This search goes through 10 films that contain germanium to find one with an ionisation energy of 4.58 eV within 0.03 eV. The calculations use rev-vdW-DF2 in CP2K 2026.2, one crystal at a time. Structural relaxation had been done separately, with PBEsol, prior to the calculations reported here. The following table lists the band gap of each candidate, taken from earlier calculations.

| candidate | crystal structure | film | band gap (eV) |
|---|---|---|---|
| Ge5C3(010) | Cm | 5.0 Å | 0.66 |
| SiGe3Sn2(11-20) | P3m1 | 4.2 Å, H-capped | 1.81 |
| SiGe(100) | Iba2 | 6.8 Å, H-capped | 0.61 |
| GeSnSb2Te3Se2(010) | Cm | 11.8 Å | 0.59 |
| GeSn(10-10) | P-3m1 | 3.7 Å, H-capped | 0.42 |
| Cu2GeTe3(100) | Imm2 | 4.3 Å | 0.47 |
| Ge4SnTe5(010) | Cm | 4.2 Å | 0.42 |
| SiGe3(10-10) | P6_3mc | 13.7 Å, H-capped | 0.62 |
| GeSnTe2(010) | Cm | 8.6 Å | 0.52 |
| GeS2(110) | I-42d | 9.8 Å | 1.92 |

Among films that contain germanium, a larger band gap has mostly gone together with a higher ionisation energy in earlier results. The search uses this as a guide.

For GeSn(10-10), the first crystal calculated, the result is 4.25 eV. The result lies below the target. We therefore move to a larger band gap and calculate Ge5C3(010) (0.66 eV), which yields 4.88 eV. Following a straight line through the last two results, the target should lie near a band gap of 0.55 eV. The closest remaining candidate, GeSnTe2(010) at 0.52 eV, gives 4.56 eV. Since this is within the tolerance of the target, no further crystals need to be examined.